## Searching among crystals of space group C2/m for a crystal with a chosen density

Among 13 crystals of space group C2/m, one with a density of 9.577 g/cm³ within 0.300 g/cm³ is sought. The calculations use PBEsol in VASP, one candidate at a time.

For all candidates the mean atomic mass is known in advance, as the table shows.

```
candidate	mean atomic mass (u)
NbW2Mo	139
CrCo2CuO4	37
Al2NiS4	34
Sr2CuAuO4	62
CoRuBi2O6	67
AgAsO2	54
AlCo2Ni	51
Mn3Fe4Ni	56
CaCd2C3N6	32
Li2TaNbO6	38
Li7InO4	19
Cd4SiSnO8	52
Hf2TaNbC4	85
```

In earlier results for crystals of space group C2/m, mean atomic mass and density mostly rise together: a higher mean atomic mass goes with a higher density. This guides the choice. The first candidate is NbW2Mo, with a density of 14.458 g/cm³. Since the result is too high, Hf2TaNbC4 is chosen next for its lower mean atomic mass of 85 u, and it gives 12.217 g/cm³. From the last two results, a straight line points to a mean atomic mass of about 21 u. Closest to that is Li7InO4, with 19 u, which gives 2.505 g/cm³. Next, CoRuBi2O6 is chosen, since its mean atomic mass of 67 u lies nearest to the 67 u given by a straight line through the last two results. It gives 9.578 g/cm³. That matches 9.577 g/cm³ closely enough, so the search stops after four runs.